### Adjustment of biaxial strain in the (10-10) plane to reach a target mean nearest-neighbour distance in Si7Ge5 (P3m1)

The question considered here is the biaxial strain in the (10-10) plane at which Si7Ge5 (P3m1) attains a mean nearest-neighbour distance of 2.3795 Å, with a tolerance of 0.0010 Å. Calculations with PBE, carried out in the unnamed code, are used to answer it. Calculations are available only at -1.5, -1, -0.5 and 0 %.

A first calculation at 0 % yields 2.4014 Å.

Stretching a crystal usually moves its atoms apart, as is known. As the value so far is too high, the search continues with -0.5 %, which produces 2.3937 Å.

A straight line through the two most recent results suggests the target near -1.42 %. The closest available setting is at -1.5 %, and there the value is 2.3793 Å.

This is within the tolerance of the target, and the search ends here.